The volume per atom of Ta2RuW (P4/mmm) was to be brought to 16.74 Å³, within 0.02 Å³, by choice of the strain along [110] under uniaxial stress. The runs used PET-OMat-S in UPET. No runs were possible between or beyond the listed settings, which were -3, -1.5, 0, +1.5 and +3 %.

The run at 0 % came first and gave 16.53 Å³. The value so far was too low. Since stretching a crystal usually gives it more volume, the next run used +3 %, which gave 16.73 Å³. This was within the tolerance, and the search ended after two runs.